Calculations with PBEsol, performed in VASP 6.6.1, are used to determine the biaxial strain in the (010) plane at which the in-plane stress of V3B4 (Immm) equals −7.03 GPa to within 1.00 GPa. Within this study, a crystal can be evaluated at -2, -1, +1 and +2 % only.

The search begins at +1 %, where the result is 6.61 GPa. So far the value is too high. It is known that more stretching needs more tensile stress. The search therefore moves to −2 %, and the result is −14.60 GPa.

A straight line through the last two results reaches the target at about −0.9 %. The nearest available setting, −1 %, gives −7.08 GPa. This is within the tolerance around the target, and no further runs are needed. The search required three runs in total.